**Screening crystals of three elements for a target maximum zone-centre phonon frequency without LO shift**

We have 12 crystals of three elements and want one whose maximum zone-centre phonon frequency without LO shift is 196.3 cm⁻¹, give or take 30.0 cm⁻¹. The maximum zone-centre phonon frequency without LO shift is calculated with the unnamed plane-wave code at the r2SCAN+D3(BJ) level, one crystal at a time.

The table below lists the mean atomic mass of each candidate, which is already known.

```
candidate  structure  mean atomic mass (u)
CaClF         P4/nmm                    32
Mg2SiO4        P-3m1                    20
ZrHf2S6        P-3m1                    71
InAlN2          P3m1                    42
CuBSe2         I-42d                    58
LaGaO3          R-3c                    51
MgAs2O6         C2/m                    30
HfSiS4      I4_1/amd                    56
H3C4N            P-1                     8
As3PSe6           Pm                    73
Cs2PdI6        Fm-3m                   126
HfTiSe6           Pm                    88
```

Earlier results for crystals of three elements show that those with a higher mean atomic mass mostly have a lower maximum zone-centre phonon frequency without LO shift. We use this to guide our choice.

The search starts with As3PSe6, for which we obtain 345.6 cm⁻¹. Too high. Following the rule of thumb, we move to a higher mean atomic mass and try HfTiSe6 (88 u), which gives 333.3 cm⁻¹. The result is above the target, so the next candidate should have a higher mean atomic mass. We choose Cs2PdI6, with 126 u, and get 198.3 cm⁻¹. This is close enough, so this crystal is our answer after three runs.